This search concerns ZnCdSeS (Pmc2_1). We want the strain along [010] under uniaxial stress at which its volume per atom is 23.847 Å³, within 0.020 Å³. All runs use Stillinger-Weber in LAMMPS 22 Jul 2025. You can run the calculation at -1.2, 0, +1.2 and +2.4 %, but at no other setting.

The search starts at -1.2 %, with a result of 23.577 Å³.

The value so far is too low. Since stretching a crystal usually gives it more volume, we move to 0 %. It gives 23.711 Å³.

We draw a straight line through the last two results. It meets the target at about +1.2 %. We run at +1.2 %, the closest setting we have, and get 23.835 Å³.

This is close enough to 23.847 Å³. We stop after three runs.